I sought, among 12 crystals that contain aluminium, a crystal with a formation energy of -0.5254 eV/atom within 0.0700 eV/atom. The formation energy was computed with PBE in VASP, one candidate at a time.

For each candidate I already have the mean nearest-neighbour distance from previous calculations, which the following table lists.

| candidate | mean nearest-neighbour distance (Å) |
|---|---|
| AlGa3Sb2As2 (P3m1) | 2.5459 |
| Al2Ga3InSb6 (Cm) | 2.7031 |
| AlGaAsP (Cm) | 2.4119 |
| AlIn3O6 (R-3) | 2.0536 |
| Al2AsP (Pmc2_1) | 2.4076 |
| InAlN2 (P-6m2) | 2.0663 |
| Al3Ga2Sb2As3 (R3m) | 2.5359 |
| AlGaBAs3 (C222_1) | 2.2447 |
| Al2Ga3As4P (R3m) | 2.4518 |
| Al2InSb3 (Imm2) | 2.7208 |
| LaAl2BiO6 (P4_2/mcm) | 2.0370 |
| Al2Ga2Sb3As (Amm2) | 2.5787 |

In earlier results for crystals that contain aluminium, the mean nearest-neighbour distance and the formation energy have mostly risen together, a larger mean nearest-neighbour distance going with a higher formation energy. I follow this trend in picking the next candidate. For Al2Ga3InSb6, the first candidate, I obtain -0.1456 eV/atom. As the value is too high, I went on to Al2Ga2Sb3As, whose mean nearest-neighbour distance of 2.5787 Å is smaller. The calculation gives -0.2097 eV/atom. Since the value exceeds the target, the next candidate should have a smaller mean nearest-neighbour distance. I chose Al2Ga3As4P (2.4518 Å) and obtained -0.4139 eV/atom. A linear estimate from the last two results places the target near a mean nearest-neighbour distance of 2.3825 Å. The closest remaining candidate is Al2AsP (2.4076 Å), which gives -0.5502 eV/atom. This crystal is the one sought, and four runs were enough to find it.